Finding the biaxial strain in the (100) plane at which Hf4CN3 (Cmmm) reaches a target density

At which biaxial strain in the (100) plane does the density of Hf4CN3 (Cmmm) reach 13.58 g/cm³, within 0.03 g/cm³? Calculations with PET-OMAD-S in UPET 0.3.1 are used to find it. The choice of setting is restricted to 0, +1, +2 and +3 %.

At +2 %, the result is 13.40 g/cm³. The current value is too low. Since stretching a crystal usually lowers its density, the next run uses +1 %, which gives 13.58 g/cm³. This matches the target within tolerance. Two runs in total.